At which pressure does the Fermi velocity of TaMoC2 (R-3m) come to 5.72 ×10⁵ m/s, within 0.01 ×10⁵ m/s? We answer this with WC calculations in FLEUR. Relaxation of the structures was done earlier, with PBE. At present, runs can be done only at 0, 3, 6 and 9 GPa.

At 0 GPa, the first run gives 5.66 ×10⁵ m/s. Since the first run, at an extreme setting, came out too low, settings on only one side are left. Next: 3 GPa, giving 5.72 ×10⁵ m/s. That lies within tolerance of the target of 5.72 ×10⁵ m/s. The search ends after two runs.